The question here is which biaxial strain in the (111) plane sets the volume per atom of Ni (fcc) to 10.693 Å³, within 0.010 Å³, and we answer it with MACE-MPA-0 calculations in MACE 0.3.16. Only the settings -1.5, -1, -0.5 and 0 % are open to calculation.

A first calculation at 0 % gives 10.916 Å³. The value so far is too high. Since stretching a crystal usually gives it more volume, the next run moves to -1 %, which gives 10.767 Å³. Drawing a straight line through the last two results, we expect the target at about -1.50 %. The nearest setting, -1.5 %, yields 10.693 Å³. The value falls within the tolerance, and the search concludes here.